Target: an effective hole mass of 0.395 mₑ, within 0.070 mₑ, among 16 crystals that contain calcium. Each candidate is calculated in turn with r2SCAN in VASP.

Below are the candidates with their band gap, obtained in earlier calculations.

```
candidate            structure  band gap (eV)
CaZn3F8                  Pm-3m           4.56
CaCu2GeSe2S2                C2           1.33
CaTiO3        cubic perovskite           2.33
SrCa2Sb2                 P-3m1           1.54
Ca2Mg4Bi3Sb               P3m1           1.13
CaSiO3        cubic perovskite           4.81
Ca2PbO4                   Pbam           1.91
SrCa3Zn2As4               Amm2           0.62
Ca2ZrO4                 I4/mmm           3.62
Ca3Mn2O8                  R-3m           1.45
Ca4IBr7                     Cm           4.51
Ca2GeO4                 I4/mmm           3.92
CaTaNO2                 P4/mmm           0.86
Ca3SnSe4                  Pmmm           1.37
CaCdHg6S8                P-42m           0.54
Ca2ZnP2                 I4/mmm           0.62
```

Among crystals that contain calcium, a larger band gap has mostly gone with a larger effective hole mass in earlier results, and the search uses this as a guide.

A first calculation for CaZn3F8 returns 2.146 mₑ.

Next, SrCa3Zn2As4, picked for its smaller band gap of 0.62 eV because the last value was too high. It returns 0.378 mₑ.

Target of 0.395 mₑ met. This crystal is the one the search was after.